The biaxial strain in the (10-10) plane at which ScAlO3 (R32) reaches a chosen strain normal to the plane

At which biaxial strain in the (10-10) plane does the strain normal to the plane of ScAlO3 (R32) reach 1.197 %, within 0.100 %? Calculations with PBE in Quantum ESPRESSO 7.5 answer this. Keep in mind that the crystal can be computed at -1.5, -0.75, +0.75 and +1.5 % only.

We start at +1.5 %. The result is -1.071 %.

The value so far is too low. Since a crystal that is stretched in a plane usually gets thinner across it, the next setting to try is -0.75 %, which gives 0.569 %.

From a straight line through the two latest points, the target should be near -1.61 %. At -1.5 %, the nearest possible setting, we get 1.169 %.

This is within the tolerance of the target, so the search ends here.

For reference, all runs from this solution are collected here in the order they were carried out.

| strain (%) | normal strain (%) |
|---|---|
| 1.5 | -1.071 |
| -0.75 | 0.569 |
| -1.5 | 1.169 |